### A crystal with a target minimum direct gap among crystals that contain aluminium

Which of 13 crystals that contain aluminium has a minimum direct gap of 5.85 eV, within 0.20 eV? I worked through them one at a time with WC calculations in GPAW. All geometries had been relaxed with r2SCAN before I ran these calculations. Here are the candidates with their known mean atomic mass:

| candidate | structure | mean atomic mass (u) |
|---|---|---|
| Al3GaSb2As2 | Pm | 68.00 |
| ScAl2GaSe6 | R3 | 64.25 |
| AlGa2In3N6 | Amm2 | 49.58 |
| Al6PN5 | Cm | 21.91 |
| Al3InSb3As | Cm | 79.50 |
| Al2SiGeO7 | Cm | 24.24 |
| AlGa2N3 | Imm2 | 34.74 |
| AlPO4 | C222_1 | 20.33 |
| ScAl2GaO6 | R3 | 26.46 |
| AlPO4 | P6_422 | 20.33 |
| Al2GaSb3 | I-4m2 | 81.49 |
| Sc2AlIn3N6 | Amm2 | 45.45 |
| GaAlN2 | P-4m2 | 31.18 |

For crystals that contain aluminium, earlier results show that those with a higher mean atomic mass mostly have a smaller minimum direct gap, so I used that to guide the choice.

For Al6PN5, my first candidate, the minimum direct gap is 0.70 eV. The value is too low, so AlPO4 (C222_1) is tried next for its lower mean atomic mass of 20.33 u. It gives 5.79 eV. So this crystal is the answer, after two runs.